At which biaxial strain in the (001) plane does the volume per atom of Mg3ZnO4 (P-43m) reach 12.25 Å³, within 0.01 Å³? You answer this with PET-OMat-S calculations in UPET. For this task, you pick your runs from -1.5, -1, -0.5 and 0 % and from nothing else.

The first run, at 0 %, gives 12.29 Å³. The current value is too high. From physics we know that stretching a crystal usually gives it more volume, so -0.5 % is the sensible next choice. It yields 12.25 Å³. That meets the target within the tolerance. The search ends here, after two runs.